Target mean nearest-neighbour distance of C (diamond) reached through the share of C replaced by Ge

At which share of C replaced by Ge does the mean nearest-neighbour distance of C (diamond) come to 2.20 Å, within 0.05 Å? This is determined with MACE-MPA-0 in MACE. No settings other than 0, 12.5, 50, 87.5 and 100 % were considered in the runs.

A first run at 50 % gives 2.00 Å.

Too low a value is obtained, so a second run is made at 87.5 % to establish the direction. The result is 2.22 Å.

The target is thus met within the tolerance after two runs.